# Search over biaxial strain in the (100) plane for a target density of NaLaTi2O6 (I-42m)

The biaxial strain in the (100) plane giving a density of 5.137 g/cm³ ± 0.010 g/cm³ for NaLaTi2O6 (I-42m) is sought. Runs are made with PBE in GPAW 26.7.0. The available settings are limited to -2.4, -1.2, 0, +1.2 and +2.4 %.

Starting at +2.4 %, a value of 4.838 g/cm³ is found.

Result so far: too low. It is known that stretching a crystal usually lowers its density. Accordingly, +1.2 % was run next and gave 4.909 g/cm³.

By a straight line through the two latest results, the target lies at about -2.7 %. The run at -2.4 %, nearest to it, gives 5.135 g/cm³.

This is within the tolerance, and the search ends.